Tuning the minimum optical phonon frequency of SnPbO2 (single layer) by biaxial strain in its plane

Aim: to find the biaxial strain in its plane at which the minimum optical phonon frequency of SnPbO2 (single layer) reaches 89.12 cm⁻¹, within 0.50 cm⁻¹. Method: PBE calculations in GPAW. The protocol allows calculations at 0, +1, +2 and +4 % and at no intermediate or further settings.

First setting: +1 %. Result: 87.27 cm⁻¹. The result lies below the target. A single run cannot indicate the direction of change, so a second is made at +2 %, returning 85.00 cm⁻¹. Estimate (straight line through the last two runs): about +0.2 %. Next run at 0 %, nearest available. Result: 89.13 cm⁻¹. The result agrees with the target of 89.12 cm⁻¹ to within the tolerance, so the search is complete after three runs.